**Search among films with (10-10) faces for a target ionisation energy**

Among 11 films with (10-10) faces, I searched for one with an ionisation energy within 0.200 eV of 5.737 eV, calculating the candidates one at a time with HSE06@PBE in GPAW. I had relaxed the crystal structures with PBEsol before these calculations. Values of the band gap from earlier calculations are available for all candidates. They are listed here.

```
candidate        crystal structure                     film  band gap (eV)
Mg2ZnO3(10-10)               P-3m1                    5.2 Å          2.858
LiAgCl2(10-10)                R-3m                    5.4 Å          3.986
Li2HfF6(10-10)               P-31m                    4.3 Å          9.447
Al6SbAs5(10-10)               P31m                   18.3 Å          1.915
AlInO3(10-10)             P6_3/mmc                    5.6 Å          3.181
K2GeF6(10-10)                P-3m1                    4.9 Å          8.059
Ga5InN6(10-10)                P31m                    4.9 Å          2.336
GaSb(10-10)                      –  11 Å, Sb at the surface          0.903
SiO2(10-10)                      –    7 Å, O at the surface          4.029
NaLi2H3(10-10)               P-3m1                   13.1 Å          3.795
Ca2HN(10-10)                 P-3m1                   15.0 Å          1.380
```

I relied on a trend seen in earlier results for films with (10-10) faces: where the band gap is larger, the ionisation energy is mostly higher as well.

For the first candidate, Li2HfF6(10-10), the ionisation energy is 10.473 eV. That is too high, so I turned next to a crystal with a smaller band gap: NaLi2H3(10-10), whose band gap is 3.795 eV. It gives 4.830 eV. A straight line through the last two results puts the target at a band gap of about 4.703 eV. Of the remaining candidates, SiO2(10-10) comes nearest, at 4.029 eV. It gives 8.732 eV. Since the result is too high, the next candidate has a smaller band gap. I chose LiAgCl2(10-10) (3.986 eV), which gives 7.105 eV. Outcome of the search: no crystal found. Judging from the results and the rule I followed, the band gap of the wanted crystal should lie between 3.795 eV and 3.986 eV, yet no remaining candidate has a value there. Closest result: NaLi2H3(10-10), 4.830 eV.